### Volume per atom across crystals of space group I4/m: finding a suitable candidate

This search covers 8 crystals of space group I4/m. The goal is a volume per atom of 16.527 Å³ within 0.100 Å³, and candidates are calculated one after another using PBE in ABINIT. Each candidate's mean atomic mass is known beforehand and appears in the table below.

| candidate | mean atomic mass (u) |
|---|---|
| Sr2ZrSnO6 | 48 |
| Sr2ZrTiO6 | 41 |
| AgW4 | 169 |
| Sr2ZrHfO6 | 54 |
| TiW4 | 157 |
| Sr2TiSnO6 | 44 |
| Sr2HfSnO6 | 57 |
| W4Mo | 166 |

Among crystals of space group I4/m, a higher mean atomic mass has mostly gone with a larger volume per atom in earlier results, and this guides which candidate to try next. Run 1: Sr2HfSnO6, giving 13.768 Å³. To bring the value up toward the target, we try a higher mean atomic mass. AgW4, at 169 u, gives 16.464 Å³. This is close enough to the target, and the search among the candidates ends here after two runs.